At which biaxial strain in the (001) plane does the strain normal to the plane of Cu2GeSe3 (Imm2) reach 0.7 %, within 0.1 %? Calculations with PBEsol in the unnamed plane-wave code answer this. Runs are available only at -1, -0.5, +0.5 and +1 %.

The run at +0.5 % comes first and gives -0.7 %. It is known that a crystal that is stretched in a plane usually gets thinner across it. The value so far being too low, -1 % was chosen next and gave 1.3 %. By a straight line through the two latest values, the target lies at about -0.55 %. At -0.5 %, the nearest setting, the result is 0.7 %. This meets the target of 0.7 % within the tolerance, and the search stops after three runs.